The task is to find which of 15 crystals that contain germanium has an effective hole mass of 0.955 mₑ, within 0.060 mₑ. For this, the effective hole mass of one candidate after another is calculated with rev-vdW-DF2, using VASP 6.6.1. Before the search is started, the known values of minimum direct gap for the candidates are listed, taken from earlier calculations.

\begin{tabular}{lrr}
\hline
candidate & structure & minimum direct gap (eV) \\
\hline
GeSnS2 & P2\_1/m & 1.0 \\
ZrGeO3 & I4/m & 2.0 \\
Ge2BiAsTe5 & P3m1 & 0.4 \\
GeSn3Se4 & Pm & 0.8 \\
Si3GeS8 & I-42m & 1.3 \\
MgGe2Sn3O6 & P4mm & 2.0 \\
GeSn3S8 & P2/m & 0.9 \\
Ge3Sb2O9 & P6\_3/m & 3.1 \\
YbGePCl & R3m & 1.3 \\
Sc2GeSb2S7 & P-3m1 & 0.8 \\
Ge8Te4Se3S & Pm & 0.4 \\
Ge2BiSbTe5 & P3m1 & 0.4 \\
InGe2SbS5 & P3m1 & 0.7 \\
MgGeO2 & C2/m & 2.7 \\
GeSnTeS & R3m & 0.4 \\
\hline
\end{tabular}

Earlier results for crystals that contain germanium show that those with a larger minimum direct gap mostly have a larger effective hole mass. This is used to guide the choice of the next candidate.

The search is started with Ge3Sb2O9. Its effective hole mass comes out as 1.585 mₑ.

The value is too high. The next candidate is therefore ZrGeO3, whose minimum direct gap of 2.0 eV is smaller, and 1.660 mₑ is found for it.

The rule of thumb does not hold for ZrGeO3: its result has moved away from the target. Other factors besides minimum direct gap must play a part, and the search is continued. A smaller minimum direct gap should bring the value down, so GeSn3S8 is chosen, with 0.9 eV. Its result is 0.892 mₑ.

If a straight line is drawn through the last two results, the target is expected at a minimum direct gap of about 1.0 eV. The closest candidate left is GeSnS2 (1.0 eV), for which 0.462 mₑ is obtained.

The result for GeSnS2 has moved away from the target, against the rule of thumb. So minimum direct gap is not all that counts, and the search is continued. A larger minimum direct gap should bring the value up, so Si3GeS8 is chosen, with 1.3 eV. Its result is 0.948 mₑ.

This crystal is therefore the one that was looked for, and the search is complete.